Which of these 13 crystals that contain oxygen has a Young's modulus of 85 GPa, within 9 GPa? We find out by calculating Young's modulus for one candidate after another with PBE+D3(BJ) in VASP 6.6.1. The table below collects the volume per atom of the candidates, as found in earlier calculations.

| candidate | structure | volume per atom (Å³) |
|---|---|---|
| CdH2O2 | P-3m1 | 10.0 |
| WO2 | P6_3/mmc | 11.6 |
| ZnO | P4_2/mnm | 12.7 |
| CuAuO4F2 | C2 | 13.3 |
| Bi2Se2O | P4/nmm | 23.8 |
| WO2 | rutile | 11.2 |
| WO2 | fluorite | 9.9 |
| ZnO | rock salt | 10.0 |
| AlHO2 | Pnma | 7.4 |
| BiSbBr2O2 | Imma | 20.4 |
| CdH2O2 | Cm | 10.1 |
| ZnSn3O4 | Amm2 | 17.4 |
| SiO2 | P3_221 | 12.7 |

In crystals that contain oxygen, the trend from earlier results is that the Young's modulus is mostly lower where the volume per atom is larger. We'll let that guide the choice.

1. The first candidate is BiSbBr2O2, which gives 61 GPa.
2. This is too low. A crystal with a smaller volume per atom is next. This is ZnSn3O4, with a volume per atom of 17.4 Å³. It gives 52 GPa.
3. So ZnSn3O4 took us further from the target, even though volume per atom said otherwise. Volume per atom is only a rough guide, and the search continues. Since the result is below the target, we pick CuAuO4F2 with its smaller volume per atom of 13.3 Å³. That gives 36 GPa.
4. So CuAuO4F2 took us further from the target, even though volume per atom said otherwise. Volume per atom is only a rough guide, and the search continues. Since the result is below the target, we pick WO2 (rutile) with its smaller volume per atom of 11.2 Å³. That gives 389 GPa.
5. Too high. Next is ZnO (P4_2/mnm), whose volume per atom is larger at 12.7 Å³, and it gives 87 GPa.

That's within the tolerance of the target, so we have found our crystal.